The question is which of 13 films that contain oxygen has an ionisation energy of 4.277 eV, within 0.100 eV. I calculated candidates one at a time using PBEsol in the unnamed plane-wave code.

For each candidate, the mean nearest-neighbour distance from earlier calculations is as follows.

\begin{tabular}{lrrr}
\hline
candidate & crystal structure & film & mean nearest-neighbour distance (Å) \\
\hline
CdSO4(100) & Pmn2\_1 & 13.0 Å & 1.609 \\
ThGeO4(001) & I4\_1/a & 5.7 Å & 1.863 \\
LiGeBO4(100) & I-4 & 9.0 Å & 1.568 \\
TiSiN2O(010) & Cc & 8.7 Å & 1.693 \\
La2MgHfO6(11-20) & R-3 & 8.6 Å & 2.078 \\
ScZnGaO4(11-20) & R3m & 4.9 Å & 1.908 \\
LaLuY2O6(11-20) & P3m1 & 7.4 Å & 2.179 \\
YVO4(101) & I4\_1/a & 9.1 Å & 1.794 \\
AlBiO3(11-20) & R3c & 10.7 Å & 1.940 \\
MgZnO2(11-20) & R-3m & 4.5 Å & 2.047 \\
SiO2(0001) & P3\_221 & 9.1 Å & 1.592 \\
BeO(101) & P4\_2/mnm & 11.6 Å & 1.575 \\
LaY3O6(11-20) & P3m1 & 5.6 Å & 2.181 \\
\hline
\end{tabular}

The choice follows a trend seen earlier among films that contain oxygen, where a larger mean nearest-neighbour distance mostly goes with a lower ionisation energy.

1. For MgZnO2(11-20), the first one I calculated, the ionisation energy is 4.461 eV.
2. Since the result is above the target, I picked La2MgHfO6(11-20), with a larger mean nearest-neighbour distance of 2.078 Å. Its result is 5.797 eV.
3. La2MgHfO6(11-20) broke the rule of thumb, moving away from the target, so mean nearest-neighbour distance is only a rough guide. The search continued. To bring the value down I chose LaY3O6(11-20), with a larger mean nearest-neighbour distance (2.181 Å). It gives 4.032 eV.
4. Drawing a straight line through the last two results points to a mean nearest-neighbour distance near 2.167 Å. I ran LaLuY2O6(11-20), with 2.179 Å, and got 4.263 eV.

This is the crystal I was looking for, so the search ends here.